Finding the strain along [111] under uniaxial stress that gives Sr2ZrTiO6 (Fm-3m) the wanted volume per atom

This search looks for the strain along [111] under uniaxial stress at which the volume per atom of Sr2ZrTiO6 (Fm-3m) hits 13.265 Å³ to within 0.009 Å³, using rigid-ion Morse as implemented in LAMMPS. Runs are possible only at 0, +1, +2 and +3 %.

Starting point: 0 %, which gives 13.146 Å³. The current result is too low. It helps to recall that stretching a crystal usually gives it more volume. Following that, we moved to +2 %, with a result of 13.268 Å³.

The result lies within the tolerance, and we stop the search at this point. If we interpolate between the runs, the setting for exactly 13.265 Å³ comes out near +1.95 %.